# Strain along [1-100] under uniaxial stress as a control parameter for the volume per atom of Ti3Co3SiGe2 (P-6)

At which strain along [1-100] under uniaxial stress does the volume per atom of Ti3Co3SiGe2 (P-6) reach 13.540 Å³, within 0.008 Å³? This section answers the question with MACE-MPA-0 calculations in MACE. Calculations are available only at 0, +1.2, +2.4 and +3.6 %.

At +2.4 %, the starting point, the value is 13.652 Å³. It is known that stretching a crystal usually gives it more volume. Given a result that is too high, the search continued with +1.2 %, which gave 13.596 Å³. A straight line through the last two runs reaches the target at about 0.0 %. The nearest available setting is 0 %, which gives 13.541 Å³. The value falls within the tolerance, which ends the search after three runs.